We wanted to find the share of Pd replaced by Pt at which the density of Pd2Ge (P-62m) came to 12.08 g/cm³, within 0.30 g/cm³, and answered this with LDA calculations in GPAW 26.7.0. Runs could be carried out only at 0, 16.7, 66.7, 83.3 and 100 %, so the search was restricted to these settings.

At 0 %, the first calculation gave 11.01 g/cm³. With the first run at the end of the available range and its result too low, every remaining candidate lay on one side. We took 16.7 % next and obtained 12.10 g/cm³.

This was within the tolerance of the target, and the search ended after two runs. Had we wanted exactly 12.08 g/cm³, interpolation between the runs suggested a setting of about 16.4 %.